Here the volume per atom of ScTaNb2Mn2 (Imm2) should come out at 16.59 Å³, within 0.01 Å³. The unknown is the biaxial strain in the (001) plane. We search for it with SevenNet-0 runs in SevenNet 0.13.0. The available settings are -3, -2, -1 and 0 %. No others can be run.

Run one, at 0 %, returns 16.67 Å³.

So far the value is too high. Since stretching a crystal usually gives it more volume, the search moves to -1 %. The result is 16.59 Å³. The target is met, so the search finishes.